The biaxial strain in the (0001) plane is sought at which CuCl (wurtzite) has a band gap of 1.119 eV, with a tolerance of 0.009 eV. Calculations with r2SCAN in VASP 6.6.1 decide the question. Before the calculations reported here, each structure was relaxed using PBEsol. Only the settings -3, -1.5, 0, +1.5 and +3 % can be computed.

A first calculation at +1.5 % returns 1.040 eV. This is too low. A single run does not show the direction of change, so a second run is made at −1.5 %, giving 1.123 eV. The result lies within the tolerance, so the search ends here. An interpolation between the runs puts the setting that gives exactly 1.119 eV near −1.36 %.